# Which of the crystals of three elements had the Fermi velocity we wanted

Among 8 crystals of three elements, we looked for a crystal whose Fermi velocity came to 4.0 ×10⁵ m/s, to within 0.2 ×10⁵ m/s, running r2SCAN-L in VASP for one candidate at a time. Before any of this, the crystal structures had been relaxed with r2SCAN.

This was the mean atomic mass we already knew for each candidate:

```
candidate        mean atomic mass (u)
TiVC2 (R-3m)                       31
InAuTe2 (R3m)                     142
MoSiC2 (R3m)                       37
VSiC2 (R3m)                        26
NbSiC2 (R3m)                       36
AgPtBi2 (P-3m1)                   180
WSiC2 (R3m)                        59
GaInAs2 (R-3m)                     84
```

The choice was guided by earlier results for crystals of three elements, where those with a higher mean atomic mass mostly also had a higher Fermi velocity.

1. The first candidate was WSiC2, and its Fermi velocity came out as 3.4 ×10⁵ m/s.
2. To bring the value up, the next pick had a higher mean atomic mass. It was InAuTe2, whose mean atomic mass was 142 u, and the result was 3.8 ×10⁵ m/s.

That matched 4.0 ×10⁵ m/s, which made this the crystal we had been after.